Finding the biaxial strain in the (010) plane at which Pb2TeSe (Pm) reaches a target band gap

We look for the biaxial strain in the (010) plane at which Pb2TeSe (Pm) has a band gap of 0.870 eV. A difference of 0.020 eV is allowed. The runs use r2SCAN in VASP. Only a fixed set of settings can be used. These are -3, -1.5, 0, +1.5 and +3 %.

We start at 0 %. The result is 0.822 eV. Too low. With only one point, the direction is unclear. A run at +1.5 % gives 0.826 eV. The last step went the right way, but not far enough. So we go on to +3 %. It gives 0.876 eV. It is within the tolerance. So three runs were enough to reach the target. By interpolation, the setting for exactly 0.870 eV is about +2.82 %.